## Which of the crystals of space group R3m has the wanted maximum zone-centre phonon frequency without LO shift

Among 9 crystals of space group R3m, I looked for one with a maximum zone-centre phonon frequency without LO shift of 132.24 cm⁻¹, within 30.00 cm⁻¹. I calculated the maximum zone-centre phonon frequency without LO shift with SevenNet-0 in SevenNet 0.13.0, one candidate at a time. The table below lists the volume per atom of each candidate, taken from earlier calculations.

```json
[
  {"candidate": "Cd3PbTe4", "volume per atom (Å³)": 38.8},
  {"candidate": "AlGa2InSb4", "volume per atom (Å³)": 31.7},
  {"candidate": "Ca3LaTa3O12", "volume per atom (Å³)": 13.0},
  {"candidate": "YAgSeO", "volume per atom (Å³)": 18.5},
  {"candidate": "CuSbSO", "volume per atom (Å³)": 18.6},
  {"candidate": "Li2Cd2PN", "volume per atom (Å³)": 16.1},
  {"candidate": "MgSiN2", "volume per atom (Å³)": 11.1},
  {"candidate": "Ti4CrFe2Cu", "volume per atom (Å³)": 13.5},
  {"candidate": "Ge9Pb", "volume per atom (Å³)": 25.8}
]
```

I chose candidates using a trend from earlier results for crystals of space group R3m. Within this group, a larger volume per atom is mostly accompanied by a lower maximum zone-centre phonon frequency without LO shift. The first candidate was CuSbSO. Its maximum zone-centre phonon frequency without LO shift came out as 274.60 cm⁻¹. The result was above the target, so the next run was Ge9Pb, with its larger volume per atom of 25.8 Å³. It gave 207.01 cm⁻¹. From a linear estimate through the last two results, the target lies near a volume per atom of 33.8 Å³. The closest remaining candidate is AlGa2InSb4, at 31.7 Å³. It gave 273.32 cm⁻¹. The result for AlGa2InSb4 moved away from the target, against the rule of thumb, so the volume per atom is not all that counts here. I carried on with the search regardless. Since the result was too high, the next candidate needed a larger volume per atom. I chose Cd3PbTe4, with 38.8 Å³, and got 141.98 cm⁻¹. This crystal is the one I was looking for, so the search ends here.